## Selecting a crystal by effective electron mass from a set of crystals that contain aluminium

Using GLLB-SC calculations in GPAW 26.7.0, one crystal at a time, we look among 12 crystals that contain aluminium for an effective electron mass of 0.327 mₑ, within 0.010 mₑ. The calculations were done on structures relaxed beforehand with a separate method, PBEsol. We start from what earlier calculations have already established, namely the minimum direct gap of each candidate, given in the table that follows.

```
candidate  structure  minimum direct gap (eV)
Cs2AlAgF6      Fm-3m                     7.09
Al2O3           R-3c                     9.61
Al3GaP4        P-43m                     2.77
Al5GaN6         P3m1                     5.45
AlGaIn2N4         Cm                     1.44
ScAl2BiO6      I-42m                     4.91
GaAlN2           R3m                     4.35
Al2GaSb3        P3m1                     0.99
BaAlSiH         P3m1                     2.03
AlBN2          P-4m2                     5.37
AlGa5N6         P3m1                     3.57
ScAlN2        P4/mmm                     2.25
```

Earlier results give a useful hint here. For crystals that contain aluminium, a larger minimum direct gap mostly goes together with a larger effective electron mass, so we can use the minimum direct gap of each candidate to guide the choice. We start with Cs2AlAgF6, for which the calculation gives 0.730 mₑ. Since the result is too high, we choose Al2GaSb3, whose minimum direct gap of 0.99 eV is smaller. The calculation gives 0.070 mₑ. A linear estimate from the last two points places the target at a minimum direct gap of roughly 3.37 eV. We therefore take AlGa5N6 (3.57 eV), the nearest of those left, and obtain 0.217 mₑ. Joining the last two results by a straight line, we expect the target near a minimum direct gap of 5.50 eV. The closest remaining candidate is Al5GaN6, at 5.45 eV, which yields 0.320 mₑ. The result meets the condition, so this is the crystal sought, found after four runs.